The task is to find the biaxial strain in the (001) plane at which the mean nearest-neighbour distance of CoNiPt2 (Pmmm) reaches 2.570 Å, within 0.003 Å. This is determined by calculations with EAM in LAMMPS. Runs are limited to -4.5, -3, -1.5 and 0 %.

Run 1 at 0 % gives 2.602 Å. Given that the present value is too high and that stretching a crystal usually moves its atoms apart, the appropriate next setting is -3 %. It gives 2.570 Å. This meets the target of 2.570 Å within the tolerance, and the search stops here.